Problem: which of 13 films with (100) faces that contain phosphorus has an ionisation energy of 4.43 eV, within 0.04 eV? The ionisation energy is calculated with PBE in GPAW 26.7.0, one candidate at a time.

From earlier calculations, the candidates have the band gaps shown in the table.

```
candidate        crystal structure    film  band gap (eV)
Li3PSe2S2(100)             P-42_1m  12.3 Å           1.95
AlIn2AsP2(100)                Imm2   8.3 Å           1.45
Al3B2P5(100)                  Imm2   7.2 Å           0.95
Ga3Sb2P(100)                 I-4m2   8.5 Å           0.41
Al2AsP(100)                  P-4m2  13.9 Å           0.90
AlGa2As2P(100)                Imm2   4.0 Å           1.87
In5SbAs2P2(100)               Imm2   4.4 Å           1.53
Na3PSe4(100)               P-42_1c   7.4 Å           1.96
Al2Ga3AsP4(100)               Imm2   3.9 Å           2.08
Li3PS4(100)                  I-42m  11.2 Å           2.15
Al3Sb2P(100)                 I-4m2   8.5 Å           0.69
Al5As2P3(100)                 Imm2   4.0 Å           2.20
In5As2P3(100)                 Imm2   4.3 Å           1.71
```

Since earlier results for films with (100) faces that contain phosphorus mostly pair a larger band gap with a higher ionisation energy, this trend directs the search. Starting with Al5As2P3(100), the result is 5.72 eV. The result lies above the target, so Al3Sb2P(100), whose band gap is smaller at 0.69 eV, is tried. It gives 4.85 eV. Too high. Next is Ga3Sb2P(100), chosen for its smaller band gap of 0.41 eV, and it gives 4.44 eV. The search therefore ends here, after three runs, with the crystal that reaches 4.43 eV.